### Setting the biaxial strain in the (001) plane to reach a wanted in-plane stress for CsO2 (I4/mmm)

In this exercise we ask at which biaxial strain in the (001) plane the in-plane stress of CsO2 (I4/mmm) reaches −1.41 GPa, within 0.10 GPa. We answer it with SCAN calculations in VASP 6.6.1. Only the settings -2, -1, +1 and +2 % are open to us, so we work with these.

We start at +2 %. The result is 1.10 GPa. So far the result is too high. Here it helps that more stretching needs more tensile stress. Following that, we move to −1 %, which gives −0.67 GPa.

A straight line through the last two runs reaches the target at about −2.3 %. The nearest available setting is −2 %, and it gives −1.44 GPa. That is close enough to the target of −1.41 GPa, and we can stop.

All of the runs so far are collected in the following table, listed in the order they were made.

```
strain (%)  in-plane stress (GPa)
2                            1.10
−1                          −0.67
−2                          −1.44
```